Screening crystals of space group Cm for a target minimum direct gap

Target: a minimum direct gap of 0.6 eV, within 0.1 eV, among 11 crystals of space group Cm. Candidates are calculated sequentially with rSCAN in VASP 6.6.1. All structures were first relaxed with PBEsol and then used unchanged in the calculations. Each candidate's mean atomic mass has already been determined and is shown in the following table.

| candidate | mean atomic mass (u) |
|---|---|
| ScIn2BN4 | 43 |
| Al3Ga3InP7 | 44 |
| Ga2AsP | 61 |
| ScGa3O6 | 35 |
| GaInO3 | 47 |
| Mg2Al3InO8 | 27 |
| Al3Ga3InSb7 | 90 |
| Al3Ga3InN7 | 36 |
| AlIn3Sb2P2 | 85 |
| NbVO5 | 32 |
| Al3Ga3InAs7 | 66 |

Among crystals of space group Cm, a higher mean atomic mass has mostly gone with a smaller minimum direct gap in earlier results. The search uses this to decide which candidate to try.

For the first candidate, NbVO5, the result is 2.2 eV.

The result lies above the target. We therefore move to a higher mean atomic mass and try Al3Ga3InAs7 (66 u), which gives 1.3 eV.

Too high. The next choice is AlIn3Sb2P2, whose mean atomic mass of 85 u is higher, and it yields 0.4 eV.

The search ends here without a match. On the basis of the results so far and the rule guiding the search, the wanted crystal should have a mean atomic mass between 66 u and 85 u, but none of the candidates not yet calculated falls in that range. The closest result was that of AlIn3Sb2P2, at 0.4 eV.